Target: an effective hole mass of 0.34 mₑ, within 0.07 mₑ. Candidates: 12 crystals of space group Pm. Method: vdW-DF-C09 in SIESTA 5.4.2, one calculation at a time.

The table lists the band gap of each candidate. The values come from earlier calculations.

```
candidate    band gap (eV)
MoTeSe                0.65
Ta3VO10               1.40
Bi4Se3SCl4            1.56
ScNbP2I2              0.53
MgZn2CdO4             0.86
Ta3VS10               0.43
Bi4SeS5               0.35
Sr4Ca4Ge3Sn           0.38
Bi4SeS3Cl4            1.57
TaSbO5                0.59
ScSb3Te5Se            0.47
Ge4Se3S               0.58
```

In crystals of space group Pm, the effective hole mass is mostly larger where the band gap is larger. Earlier results show this, and we use it to choose. The search begins with ScSb3Te5Se, whose effective hole mass is 0.13 mₑ. Too low. Next comes a crystal with a larger band gap, Ge4Se3S (0.58 eV). Result: 0.39 mₑ. The tolerance is met, so this is the crystal we wanted.